**Finding the biaxial strain in the (100) plane that gives YTaO4 (P2/c) the wanted volume per atom**

The aim was to find the biaxial strain in the (100) plane at which YTaO4 (P2/c) has a volume per atom of 12.28 Å³, to within 0.02 Å³, using PBEsol calculations in VASP 6.6.1. Calculations are available only at 0, +1, +2 and +3 %, so the answer is limited to these settings.

The search began at 0 %, where the value is 12.11 Å³.

Given that stretching a crystal usually gives it more volume, a value that is too low points toward +1 %, and the run there gave 12.27 Å³.

This lies within the tolerance around the target of 12.28 Å³, so the search ends after two runs.